The task: find which of 13 crystals that contain tin reaches a shear modulus of 26.46 GPa, within 3.00 GPa, calculating one candidate at a time with SevenNet-0+D3(BJ) in SevenNet. Earlier calculations supply the following values of mean nearest-neighbour distance:

| candidate | mean nearest-neighbour distance (Å) |
|---|---|
| Ga4SiSnO10 (Amm2) | 1.880 |
| Sn3Se4S2 (Cm) | 2.657 |
| Mg2GeSnO6 (R3) | 1.967 |
| ZnSn7O8 (Cm) | 2.171 |
| SiGeSn2O8 (I-4) | 1.795 |
| Sn3Se2S4 (C2/m) | 2.607 |
| Sn3Se5S (P3m1) | 2.706 |
| Sn2Se3S (C2/m) | 2.684 |
| Zn2GeSnO6 (C2/m) | 1.930 |
| BaSrTiSnO6 (Pmmm) | 2.161 |
| Ba3ZrSn2O9 (P-3m1) | 2.256 |
| SiSn3O8 (P2) | 1.910 |
| Zr2SiSnO8 (Cmm2) | 1.932 |

Among crystals that contain tin, a larger mean nearest-neighbour distance mostly goes with lower values of shear modulus, according to earlier results. The search uses this. The first candidate is BaSrTiSnO6, with a shear modulus of 92.44 GPa. This is more than the target, which points toward a larger mean nearest-neighbour distance. Sn3Se5S, with 2.706 Å, gives 14.10 GPa. A straight line through the last two results puts the target at a mean nearest-neighbour distance of about 2.620 Å. Of the crystals left, Sn3Se2S4 comes nearest (2.607 Å), and it gives 15.17 GPa. The value is too low, so Ba3ZrSn2O9 is tried next for its smaller mean nearest-neighbour distance of 2.256 Å. It gives 86.32 GPa. The results so far and the rule that guided the search place the wanted mean nearest-neighbour distance between 2.256 Å and 2.607 Å, but no untried candidate falls in that range. The closest result, after four runs, was that of Sn3Se2S4, at 15.17 GPa.